Searching among crystals of space group P1 for a given band gap

One at a time, 12 crystals of space group P1 are calculated with SCAN in VASP until one has a band gap of 0.57 eV, within 0.10 eV. Before these calculations, all structures had been relaxed with PBEsol. The table lists the known mean atomic mass of every candidate.

\begin{tabular}{lr}
\hline
candidate & mean atomic mass (u) \\
\hline
HfW3Se8 & 113.5 \\
Si5GeSn2 & 56.3 \\
La3Y3TaNbO14 & 53.7 \\
HfSiGe2N4O2 & 44.0 \\
Zr3HfSe8 & 90.3 \\
Si2GeSnO8 & 31.3 \\
AlGa3In2Sb3As3 & 88.0 \\
Te2Se7 & 89.8 \\
Sc3Ga4InN8 & 40.0 \\
ReWMo2As4P4 & 82.1 \\
GeSnBi2Te5 & 138.6 \\
TaNbN & 96.0 \\
\hline
\end{tabular}

Earlier results for crystals of space group P1 show that those with a higher mean atomic mass mostly have lower values of band gap. This guides the choice. For HfW3Se8, the first candidate, the band gap is 0.00 eV. Too low. Moving to a lower mean atomic mass, the next candidate is Zr3HfSe8 (90.3 u), which yields 0.54 eV. This crystal is the one looked for, found after two runs.